This search covers 11 films that contain gallium. The target is a surface energy of 1.0 J/m², within 0.1 J/m². HSE06 calculations in the unnamed code are run for one candidate at a time.

The candidates and their mean nearest-neighbour distances, known from earlier calculations, are shown in the table below.

| candidate | crystal structure | film | mean nearest-neighbour distance (Å) |
|---|---|---|---|
| Ga2GeTe(110) | I-42d | 12.6 Å | 2.5155 |
| GaAg2BS4(100) | I-4 | 8.2 Å | 2.0940 |
| Ga2O3(010) | Pbcn | 5.0 Å | 1.8689 |
| GaCdSbSe(11-20) | R3m | 10.8 Å | 2.5440 |
| GaBiO3(001) | Pcca | 14.9 Å | 1.8959 |
| TaGaO4(001) | P2/c | 9.9 Å | 1.8894 |
| Ga2In2Te5S(010) | Cm | 4.2 Å | 2.5628 |
| NbGaO4(001) | P2/c | 4.9 Å | 1.8456 |
| SrAlGaS4(101) | P4/nbm | 9.2 Å | 2.3106 |
| ZnGaAgSe3(010) | Cm | 10.0 Å | 2.4276 |
| SrAlGaSe4(100) | P4/nbm | 11.5 Å | 2.5179 |

For films that contain gallium, earlier results link the mean nearest-neighbour distance and the surface energy. Where the mean nearest-neighbour distance is larger, the surface energy is mostly lower. This guides the selection. Candidate one is GaAg2BS4(100). Its calculated surface energy is 0.6 J/m². This is too low. A crystal with a smaller mean nearest-neighbour distance is next: NbGaO4(001), with 1.8456 Å. It gives 1.1 J/m². This crystal meets the requirement. The search ends after two runs.